Screening crystals that contain tellurium for a crystal with a given band gap

Using revPBE in FLEUR MaX-R8.1, we calculate the band gap of 14 crystals that contain tellurium one by one until a value of 1.328 eV, within 0.050 eV, turns up. These calculations start from structures that had already been relaxed with PBEsol.

The mean atomic masses of all candidates are available beforehand and listed here:

```
candidate            mean atomic mass (u)
Cs2TeCl6 (Fm-3m)                       67
GeSnTe2 (P4/mmm)                      112
Zn3CdTe4 (Cm)                         102
PdPtTe2 (P-3m1)                       139
CaScBiTe2Se2 (P2/m)                   101
LiTiTe2 (P-3m1)                        78
Hg5TeSe4 (I-4m2)                      145
Ga4TeSeS2 (Pm)                         69
SnPb3Te4 (P4/mmm)                     156
CaLuScTe2Se2 (P2/m)                    96
Mg2HgTe2S (P3m1)                       89
CaYScTe2Se2 (P2/m)                     84
SnPbTe2 (P4/mmm)                      145
TaTe2 (C2/m)                          145
```

We choose candidates with one rule in mind: in earlier results for crystals that contain tellurium, those with a higher mean atomic mass mostly had a smaller band gap.

Candidate one: TaTe2. Result: 0.000 eV. The result is below the target, which points to a crystal with a lower mean atomic mass. For Mg2HgTe2S, with a mean atomic mass of 89 u, the value obtained is 0.807 eV. That's too low, so next is a crystal with a lower mean atomic mass: Cs2TeCl6, at 67 u. It gives 2.688 eV. A straight line through the last two results puts the target at a mean atomic mass of about 83 u. Of the remaining candidates, CaYScTe2Se2 comes closest, with 84 u, and gives 0.603 eV. The linear estimate from the last two results points to a mean atomic mass near 78 u. The nearest remaining crystal is LiTiTe2 (78 u), which gives 0.000 eV. With LiTiTe2, the value moved the wrong way despite the guide, which shows that the mean atomic mass does not decide everything. We carry on. Because the result is too low, Ga4TeSeS2 is calculated next. Its mean atomic mass of 69 u is lower, and it yields 1.300 eV. The result is close enough to 1.328 eV, so we have found the crystal we were after.